This section searches 9 crystals of space group P2_1/m that contain germanium for a Debye temperature of 378.9 K within 5.0 K. Each candidate is calculated in turn with PET-OMat-S in UPET. For each candidate, the mean nearest-neighbour distance is already known from earlier calculations:

| candidate | mean nearest-neighbour distance (Å) |
|---|---|
| Pd2SiGe | 2.477 |
| Pt2SiGe | 2.459 |
| Ni2SiGe | 2.317 |
| NiIrGe2 | 2.438 |
| NaGeI3 | 2.861 |
| NiPdSiGe | 2.367 |
| Ir2SiGe | 2.447 |
| NiRuGe2 | 2.422 |
| Ni4SiGe3 | 2.339 |

Earlier results establish a rule that holds for crystals of space group P2_1/m that contain germanium: as the mean nearest-neighbour distance rises, the Debye temperature mostly falls. This rule steers the search. For the first candidate, Ni2SiGe, the calculation yields 399.8 K. This is too high, so we turn to a crystal with a larger mean nearest-neighbour distance: Ni4SiGe3, with 2.339 Å, which gives 381.0 K. The value lies within the tolerance, so this is the crystal in question and no further candidates need checking.